**Finding the share of Nb replaced by V at which TaNbN2 (P31m) reaches a chosen density**

This part asks at which share of Nb replaced by V the density of TaNbN2 (P31m) comes to 10.38 g/cm³, with a tolerance of 0.03 g/cm³. To answer this, calculations were run with PBE in SIESTA. No settings other than 0, 33.3, 66.7 and 100 % can be used in the calculations.

A first run is made at 0 %, and it gives 10.80 g/cm³. Since the first result was too high and it came from the setting at the very end of the range, the search had to move in the only direction left. This led to 33.3 %, which gave 10.55 g/cm³.

Drawing a straight line through the last two results puts the target at about 56 %. The closest available setting is 66.7 %, and there the value is 10.36 g/cm³. The result is within the tolerance, so the search is complete after three runs.